The aim is to find the strain along [0001] under uniaxial stress at which the density of SrAu5 (P6/mmm) equals 13.584 g/cm³ to within 0.002 g/cm³. Calculations were performed with PBE in the unnamed plane-wave code. Calculations are available only at -1.5, -0.75, 0, +0.75 and +1.5 %.

The search starts at +0.75 %, with a result of 13.540 g/cm³. The value obtained so far is too low, and stretching a crystal usually lowers its density. The search therefore moved to 0 %, where the result is 13.566 g/cm³. Drawing a straight line through the last two points places the target at about -0.52 %. The run at -0.75 %, the nearest available setting, gives 13.581 g/cm³. The previous change moved the value toward the target without reaching it. Continuing in the same direction, the run at -1.5 % gives 13.585 g/cm³. The deviation from the target of 13.584 g/cm³ is within the tolerance, and the search ends after four runs.